A band gap target and a screen of crystals that contain aluminium

To find a crystal among 12 crystals that contain aluminium with a band gap of 3.60 eV (within 0.10 eV), I calculated candidates one at a time using LAK in VASP.

Based on earlier calculations, the candidates have the following mean nearest-neighbour distance:

\begin{tabular}{lr}
\hline
candidate & mean nearest-neighbour distance (Å) \\
\hline
AlIn3N4 (P-43m) & 2.0244 \\
YSc2Al2N5 (R3m) & 2.1901 \\
Al2GaSb3 (P3m1) & 2.7101 \\
AlAgPt2Mo12 (P2/m) & 2.5564 \\
ScAlN2 (P3m1) & 1.9475 \\
AlBiO3 (cubic perovskite) & 2.0476 \\
Zn3AlInO6 (R3m) & 1.9706 \\
ScAlIn2N4 (Cm) & 2.0260 \\
AlInAs2 (P3m1) & 2.5343 \\
Al3BN4 (P3m1) & 1.7651 \\
Al3Sb2As (P3m1) & 2.5961 \\
ZrAlAu (half-Heusler) & 2.7487 \\
\hline
\end{tabular}

For crystals that contain aluminium, earlier results suggest that a larger mean nearest-neighbour distance usually comes with a smaller band gap, so the choice follows that trend.

Starting with ScAlIn2N4, the result is 1.87 eV. That is too low, so a crystal with a smaller mean nearest-neighbour distance comes next: ScAlN2, whose mean nearest-neighbour distance is 1.9475 Å. It gives 3.63 eV. This crystal matches 3.60 eV within tolerance, which ends the search.